The band gap of Ga2SeS (P6_3mc) as a function of number of layers

For Ga2SeS (P6_3mc), the band gap depends on the number of layers. We look for the setting that gives 1.767 eV, within 0.060 eV, using r2SCAN+D3(BJ) in GPAW 26.7.0. Before these calculations, each structure had been relaxed with PBE+D3(BJ). Only a fixed set of settings can be run: 1, 2, 3 and 4 layers.

The first run, at 1 layer, gives 2.705 eV. The first setting tried was the outermost one available. The value it produced was too high. Only one direction is left open. The next run uses 3 layers and returns 1.770 eV. That is close enough to 1.767 eV, and we can stop here.